Solution sheet: biaxial strain in the (010) plane and the strain normal to the plane of NbMo3S8 (Pmm2)

Task: find the biaxial strain in the (010) plane at which NbMo3S8 (Pmm2) has a strain normal to the plane of 0.30 %, within 0.06 %. The runs use PBE+D3(BJ) in VASP. The available settings are -2.4, -1.2, +1.2 and +2.4 %, and no others.

At -2.4 %, the first run gives 0.72 %.

So far the value is too high. Since a crystal that is stretched in a plane usually gets thinner across it, we move to -1.2 %. The result is 0.33 %. The value lies within the tolerance, so we stop.